### Matching a target band gap within a set of crystals of 5 elements

This page tracks a search through 12 crystals of 5 elements for a band gap of 1.1 eV within 0.1 eV, with each candidate calculated separately in the unnamed code at the HSE06 level. Before these calculations, all structures were relaxed with r2SCAN. Below, each candidate is shown with its mean atomic mass, known beforehand.

```
candidate	structure	mean atomic mass (u)
BaNb2Al2Pb3O12	I4mm	59.5
CuAgHgSnSe4	I-4	100.8
BaSrHfNbO6	F-43m	59.2
Lu2Sc2Ga2InN7	Imm2	56.6
Ti2Al2Cu2PtIr	P-4m2	83.0
La2Sc2Ga2InN7	Imm2	51.4
Sn2Pb2TeSe2S	P4/mmm	121.2
Li2YSbTe2Se2	P2/m	79.7
Y2ScCuAg2O6	C2	49.8
Li4Nb3Mn3Te2O16	Cm	35.1
BaSrZrNbO6	F-43m	50.5
AlIn5SbAs3P2	P1	84.1
```

Since earlier results for crystals of 5 elements show that those with a higher mean atomic mass mostly have a smaller band gap, we let the mean atomic mass guide which candidate comes next. The search begins with Li4Nb3Mn3Te2O16, at 1.7 eV. Because the result is too high, we choose Y2ScCuAg2O6 next, whose mean atomic mass of 49.8 u is higher. Its value is 3.6 eV. With Y2ScCuAg2O6 the value moved the wrong way, so factors other than the mean atomic mass must play a part. The search goes on. Because the result is too high, we choose CuAgHgSnSe4 next, whose mean atomic mass of 100.8 u is higher. Its value is 0.2 eV. From a straight line through the previous two points, the target should correspond to a mean atomic mass near 87.3 u. AlIn5SbAs3P2, with 84.1 u, is the closest candidate left and comes out at 0.8 eV. A linear estimate based on the last two results points to a mean atomic mass of about 75.8 u. Among the candidates still open, Li2YSbTe2Se2 (79.7 u) is nearest, giving 1.1 eV. That matches the target of 1.1 eV closely enough, and this crystal is the one the search was after.